This entry follows a search through 10 crystals of space group P2/m that contain sulfur for a mean nearest-neighbour distance of 2.3974 Å, within 0.0090 Å. Each candidate is calculated in turn with rev-vdW-DF2, using VASP.

For each candidate, the mean atomic mass is already available:

```
candidate  mean atomic mass (u)
WSnS4                     71.80
Mn2TeSeS2                 63.43
NbFeSe2S2                 61.80
NbTeS                     84.19
VPtS4                     62.38
PdPtS4                    71.62
Hf2TeSeS2                104.61
VSbS4                     50.16
PtSnSe2S2                 89.31
MnSeS                     55.32
```

In earlier results for crystals of space group P2/m that contain sulfur, the ones with a higher mean atomic mass have mostly had a larger mean nearest-neighbour distance too. We use this to pick the next candidate. Starting with NbFeSe2S2, we get 2.3707 Å. Too low. We move to a higher mean atomic mass and try Mn2TeSeS2 (63.43 u), which gives 2.3979 Å. This is the crystal the search was after, found after two runs.